I searched 13 crystals of three elements for a mean nearest-neighbour distance of 2.71 Å, allowing 0.06 Å. The calculations were made with r2SCAN+D4 in VASP 6.6.1, one candidate after another. Each candidate's mean atomic mass, known in advance, is given below:

| candidate | mean atomic mass (u) |
|---|---|
| BaZnSi (P6_3/mmc) | 77 |
| Zn4Te3Se (P3m1) | 90 |
| NaMgSb (P4/nmm) | 56 |
| MgCdO2 (P3m1) | 42 |
| Cd2HgSe3 (P3m1) | 110 |
| Bi2TeO2 (I4/mmm) | 116 |
| NaHO (R3m) | 13 |
| MgH2O2 (P-3m1) | 12 |
| Ag3AsO3 (R3c) | 64 |
| AgNO2 (Imm2) | 38 |
| Al2AsP (R3m) | 40 |
| MgZn2Au3 (P-3m1) | 124 |
| MgSiN2 (I-42d) | 20 |

In earlier results for crystals of three elements, the mean atomic masses and mean nearest-neighbour distances mostly rise together, a higher mean atomic mass going with a larger mean nearest-neighbour distance. I used this when choosing among the candidates. The search began with AgNO2, which gave 1.51 Å. To bring the value up, the next crystal needed a higher mean atomic mass. I took Bi2TeO2, with 116 u, and the result was 2.55 Å. As the value was too low, I moved to MgZn2Au3, whose mean atomic mass of 124 u is higher. It gave 2.68 Å. At 2.68 Å, MgZn2Au3 meets the target of 2.71 Å, and no further runs were needed after three runs.